To determine which of 11 crystals with the Heusler structure has a formation energy of 0.18 eV/atom (tolerance 0.04 eV/atom), successive SCAN calculations were performed in GPAW 26.7.0, one candidate at a time.

The table below gives the volume per atom of every candidate as known from previous calculations.

```
candidate,volume per atom (Å³)
ZrCu2Au,15.020
Al2PtIr,13.548
TaAlRu2,14.360
CdAg2Ge,18.330
ZrAlCu2,14.787
ZrCu2Hg,15.730
ZrCdCu2,15.792
ZnAg2Ge,16.709
ZrCu2Ag,15.271
TaPtRu2,14.875
TiTaRu2,14.928
```

The selection relied on a trend seen in earlier results for crystals with the Heusler structure, in which a larger volume per atom usually accompanies a higher formation energy. The initial candidate was ZrCu2Au, whose formation energy came out at -0.38 eV/atom. With the result below the target, the search moved to ZnAg2Ge, whose volume per atom is larger at 16.709 Å³, and obtained 0.19 eV/atom. This crystal thus satisfies the target of 0.18 eV/atom and concludes the search.